A search for a target density of Ba2TiSnO6 (P4/mmm) by adjusting the biaxial strain in the (001) plane

Calculations with PBEsol in Quantum ESPRESSO 7.5 are used to find the biaxial strain in the (001) plane at which Ba2TiSnO6 (P4/mmm) has a density of 6.42 g/cm³, to within 0.01 g/cm³. The choice is limited to 0, +1, +2 and +3 %, because runs were possible only at these settings.

Starting at 0 % gives a value of 6.69 g/cm³. Up to this point the value was too high. It is known that stretching a crystal usually lowers its density, so the search moved to +1 % and obtained 6.60 g/cm³. The last two runs give a linear estimate of about +3.0 %. The nearest setting to this is +3 %, where the result is 6.42 g/cm³. This is within the tolerance, so the search ended after three runs.